We have 8 crystals of space group P2_1/c and want one with a band gap of 4.605 eV, allowing 0.200 eV. Calculations with HSE03 in VASP 6.6.1 are made for one candidate at a time. The atomic positions and cell shapes come from an earlier relaxation with r2SCAN.

We start from the mean atomic mass of the candidates, known in advance and given in the following table.

```
candidate  mean atomic mass (u)
NiPtAs4                   92.24
K2SnI6                   106.48
LuYAl2O6                  41.38
LuScAl2O6                 36.99
Ag2Te                    114.45
ScOF                      26.65
LaLuAl2O6                 46.38
K6Si2O7                   26.85
```

Among crystals of space group P2_1/c, a higher mean atomic mass has mostly gone together with a smaller band gap in earlier results, and this guides our choice.

Starting with K6Si2O7, we obtain 4.988 eV.

This is too high, so we turn to a crystal with a higher mean atomic mass: LuYAl2O6, whose mean atomic mass is 41.38 u. It gives 4.286 eV.

A linear estimate from the last two results points to a mean atomic mass of about 34.78 u. Of those left, LuScAl2O6 is nearest at 36.99 u. It gives 4.498 eV.

The search is finished, since this crystal comes close enough to 4.605 eV. It took three runs.